Goal: a minimum direct gap of 6.191 eV for LiCl (rock salt), within 0.030 eV, by adjusting the biaxial strain in the (110) plane. Calculations: PBEsol, VASP 6.6.1. Runs are possible at -2, -1, 0, +1 and +2 % and at no other settings.

I began with +2 % and got 6.110 eV. Since the starting setting was already an extreme one and the result was too low, I could only move in one direction. The next run, with 0 %, gives 6.373 eV. From a linear estimate over the last two runs, the target should be near +1.4 %. The nearest setting I can use is +1 %: 6.243 eV. Between +1 % and +2 % there is no further setting to try, and neither result is close enough to 6.191 eV. The nearer of the two is +1 %, at 6.243 eV. If the result changed linearly between them, the target would be reached near +1.4 %.